Finding the pressure that gives ZrSnSe4 (Cmmm) the change in volume per atom we want

We want the pressure at which the change in volume per atom of ZrSnSe4 (Cmmm) reaches -7.3 %, within 0.3 %, and we find it with rev-vdW-DF2 calculations in CP2K 2026.2. The settings we can actually compute are 1.5, 3, 4.5 and 6 GPa, and that is the full list.

We begin with 6 GPa, which gives -8.4 %. Starting at an end of the range, we get a value that is too low. That leaves one direction to search in. 4.5 GPa comes next and gives -6.7 %. Here the search runs out of settings. -7.3 % sits between what 4.5 GPa and 6 GPa give, and those two are neighbours, but each falls outside the tolerance. The best we have is 4.5 GPa at -6.7 %. A straight line between their results crosses -7.3 % near 5.0 GPa.